This section follows a search among 11 crystals that contain lithium for a Debye temperature of 472.94 K, within 10.00 K, in which the candidates are calculated one at a time with MACE-MPA-0 in MACE. What is known in advance is the mean atomic mass of each candidate, set out below.

```
candidate     structure  mean atomic mass (u)
Li2NbFe3O8         R-3m                 28.74
Li2PtOsO6           R-3                 49.52
Li2MnCoP2         P-4m2                 31.62
BaLiAgGeSe4         I-4                 80.08
Li4Ge3SnN4O4         P1                 30.27
Li6NCl3           P-3m1                 16.20
Ba2LiBrO6         Fm-3m                 45.75
Li3Ni2SbO6         C2/c                 29.66
CaLi2SiO4        P3_121                 18.25
Li2Mg3Au          P-3m1                 47.29
LiGa2Cd            P2/m                 64.70
```

Earlier results for crystals that contain lithium show that those with a higher mean atomic mass mostly have a lower Debye temperature. This guides the choice among the candidates. A first calculation, for Li2NbFe3O8, gives 522.14 K. Being too high, this points towards a higher mean atomic mass. The candidate Li4Ge3SnN4O4, with a mean atomic mass of 30.27 u, gives 503.91 K. This is too high, so a crystal with a higher mean atomic mass comes next: Li2MnCoP2, whose mean atomic mass is 31.62 u. It gives 465.54 K. This meets the target 472.94 K within the tolerance, and the search among the crystals concludes after three runs.